We require a crystal, from 14 films that contain hafnium, whose ionisation energy is 5.965 eV (tolerance 0.100 eV). Each candidate is calculated in turn with Quantum ESPRESSO 7.5 at the PBE level.

Previous calculations provide the band gap for each candidate, as follows.

```
candidate         crystal structure                    film  band gap (eV)
HfO2(010)                    Pca2_1                  10.1 Å          3.559
HfGeN2O(010)                     Cc                  12.5 Å          1.696
Zr2HfTiO8(010)                 Cmmm                   6.8 Å          3.431
BaHfBiSb(11-20)                 R3m                   4.4 Å          0.801
HfSiTe4(110)                 Cmc2_1                  11.4 Å          0.524
Sr2HfTiO6(100)                 I4/m                   5.7 Å          3.516
Hf2SO3(100)                       –  10 Å, S at the surface          2.070
HfAl2PbO6(11-20)              P-3m1                   5.2 Å          2.030
Hf2SN2(11-20)              P6_3/mmc                   3.6 Å          1.380
Y2HfO5(001)                    Cmcm                  16.3 Å          3.074
MgHfN2(110)                   I-42d                   8.6 Å          1.247
HfSnO4(001)                    P2/c                   7.9 Å          2.099
Li2HfN2(10-11)                P-3m1                   5.0 Å          1.465
HfTiO4(001)                  P2_1/c                   7.8 Å          2.450
```

For films that contain hafnium, previous results indicate that the ionisation energy is mostly higher where the band gap is larger. The choice of the next candidate follows this trend.

First candidate: Zr2HfTiO8(010), giving an ionisation energy of 7.296 eV. Being too high, this points towards a smaller band gap. The candidate HfTiO4(001), with a band gap of 2.450 eV, gives 6.351 eV. The straight line through the two latest results meets the target at a band gap of about 2.049 eV. Among the remaining crystals HfAl2PbO6(11-20), with 2.030 eV, is closest, and its result is 4.755 eV. The last two results, joined by a straight line, point to a band gap of about 2.348 eV. HfSnO4(001), with 2.099 eV, is the closest remaining candidate and gives 5.944 eV. That matches the target of 5.965 eV, so this is the crystal being looked for.